A target mean nearest-neighbour distance among crystals of space group Cmm2

This section searches 9 crystals of space group Cmm2 for a mean nearest-neighbour distance of 2.575 Å within 0.030 Å. Each candidate is calculated in turn with LDA in VASP. For all candidates, the mean atomic mass is known in advance, as the following table shows.

| candidate | mean atomic mass (u) |
|---|---|
| TiTaW2 | 149 |
| SiGeSn2O8 | 39 |
| TiTaWMo | 127 |
| TaNbNiMo3 | 103 |
| Hf2NbVO8 | 52 |
| ZnGa2Se2S2 | 61 |
| SiGeSn2S8 | 50 |
| IrRu2MoO8 | 52 |
| SiGeSn2Se8 | 81 |

Earlier results for crystals of space group Cmm2 show that those with a higher mean atomic mass mostly have a larger mean nearest-neighbour distance. This guides the choice of candidates. Our first calculation, for IrRu2MoO8, gives a mean nearest-neighbour distance of 1.932 Å. To bring the result up, we take a crystal with a higher mean atomic mass, namely TiTaW2 at 149 u. Its result is 2.701 Å. A linear estimate from the last two results places the target near a mean atomic mass of 133 u. The nearest remaining candidate is TiTaWMo (127 u), which yields 2.675 Å. Since the result is too high, the next candidate has a lower mean atomic mass. We choose TaNbNiMo3 (103 u) and obtain 2.586 Å. With this value within the tolerance, the search has found its crystal after four runs.